Target: a mean nearest-neighbour distance of 2.2908 Å for HgBiO2 (P4mm), within 0.0010 Å. The pressure is varied. Runs use PBE in Quantum ESPRESSO. Runs are available only at 0, 2, 4 and 8 GPa.

The search starts at 0 GPa. The result is 2.2946 Å. So far the value is too high. The search moves to 2 GPa because pressure usually brings the atoms closer together. Result: 2.2883 Å. The search ends without a match. 0 GPa and 2 GPa are neighbours, and 2.2908 Å falls between their results. Neither is close enough. Closest: 2 GPa at 2.2883 Å. Linear interpolation puts the target near 1.2 GPa.